Which of the crystals of space group Imm2 has the wanted formation energy

The task was to find a crystal with a formation energy of -0.70 eV/atom, within 0.10 eV/atom, among 10 crystals of space group Imm2. Calculations used r2SCAN in the unnamed code, one crystal after another. Earlier work had computed the mean nearest-neighbour distance for all candidates. The values follow.

| candidate | mean nearest-neighbour distance (Å) |
|---|---|
| Na2LiLu3Rh3Sb3 | 2.85 |
| In2BAs3 | 2.28 |
| Ba3In2Se3O3 | 2.46 |
| HfSi2SnO8 | 1.80 |
| Si4Ge4SnC | 2.31 |
| InFe2Pb | 2.70 |
| ZrTiMoN3 | 2.14 |
| Cd4HgS5 | 2.55 |
| TiSiGeSnO8 | 1.85 |
| Mg2CdWTe6 | 2.68 |

The choice followed earlier results for crystals of space group Imm2. In these, the formation energy was mostly higher where the mean nearest-neighbour distance was larger.

1. First came Mg2CdWTe6. Its formation energy was -0.17 eV/atom.
2. That was too high. So a crystal with a smaller mean nearest-neighbour distance came next: Ba3In2Se3O3, with 2.46 Å. It gave -1.82 eV/atom.
3. A straight line through the last two results put the target at a mean nearest-neighbour distance of about 2.61 Å. Of the crystals left, Cd4HgS5 came nearest, with 2.55 Å. It gave -0.70 eV/atom.

This was the crystal we were looking for. The search stopped.